We determine the share of Se replaced by I at which PbSe (rock salt) has a lattice parameter a of 6.186 Å. The tolerance is 0.007 Å. Calculations use LDA as implemented in VASP. Calculations are available only at 0, 6.25, 12.5 and 25 %.

The first run, at 0 %, gives 6.048 Å.
A value that is too low results from the first, extreme setting. Only the settings on one side stay in play. 12.5 % follows and gives 6.123 Å.
A straight line through the last two runs reaches the target near 23.0 %. The nearest available setting is 25 %. It gives 6.190 Å.
With this result inside the tolerance, the search stops.